For Zn4TeSe2S (P-42m), the share of Zn replaced by Cd is varied until the mean nearest-neighbour distance equals 2.4635 Å within 0.0080 Å. Each run uses Stillinger-Weber in LAMMPS. Only the settings 0, 25, 50, 75 and 100 % are accessible to the calculations.

Starting point: 100 %, with a result of 2.6052 Å. The first run used the outermost setting and gave a value that is too high. Only settings on one side remain, so the next run uses 50 %. It gives 2.4931 Å. The value approached the target but did not reach it. The next setting, 0 %, lies further on and gives 2.4394 Å. A straight line through the two latest results gives about 22 %. The nearest setting that can be used is 25 %. It gives 2.4643 Å. This is within the tolerance of the target, and the search stops after four runs.